At which biaxial strain in the (001) plane does the mean nearest-neighbour distance of Al7Ni (C2/m) reach 2.6638 Å, within 0.0020 Å? We answer this with EAM calculations in LAMMPS. Keep in mind that runs can be done at -2.25, -1.5, -0.75 and 0 % and nowhere in between.

Start with 0 %: the result is 2.6747 Å. The value is too high. Since stretching a crystal usually moves its atoms apart, the next setting to try is −0.75 %, which gives 2.6736 Å.

That step went the right way but not far enough, so we go on to −2.25 %. It gives 2.6592 Å. A linear estimate from the last two runs points to about −1.77 %, so we run at −1.5 %, the closest setting, and get 2.6704 Å. The target of 2.6638 Å lies between the results for −2.25 % and −1.5 %, yet both miss the tolerance. We therefore report −2.25 %, the closer one, with 2.6592 Å. Drawing a line between the two results, we would reach the target near −1.94 %.

All runs described so far are collected in the following table in the order of calculation.

| strain (%) | mean nearest-neighbour distance (Å) |
|---|---|
| 0 | 2.6747 |
| −0.75 | 2.6736 |
| −2.25 | 2.6592 |
| −1.5 | 2.6704 |